The target was a mean nearest-neighbour distance of 2.0321 Å for AlN (rock salt), within 0.0008 Å, reached by varying the pressure. The calculations used PBE in SIESTA. Runs were possible only at 0, 1.5, 3 and 6 GPa.

Run 1 was made at 6 GPa and gave 2.0238 Å. It is known that pressure usually brings the atoms closer together. Because the current value was too low, 1.5 GPa was chosen next. It gave 2.0355 Å.

The last two results, joined by a straight line, pointed to about 2.8 GPa. The nearest setting was 3 GPa, which gave 2.0317 Å. As this lay within the tolerance, the search stopped here, having used three runs.